The question here is at which thickness of a film with (11-20) faces the minimum direct gap of ZnGeN2 (R3m) comes within 0.020 eV of 0.839 eV. I answered it with PBE calculations in CP2K. I had relaxed the crystal structures with PBEsol before these calculations. I can only run the calculation at the following settings: 4.8, 6.4, 8 and 9.6 Å.

My first run was at 8 Å, and the result is 0.447 eV. Too low, but from one run alone I could not tell which way to move. A second run at 4.8 Å gives 0.850 eV. That result lies close enough to the target of 0.839 eV, and the search stops after two runs.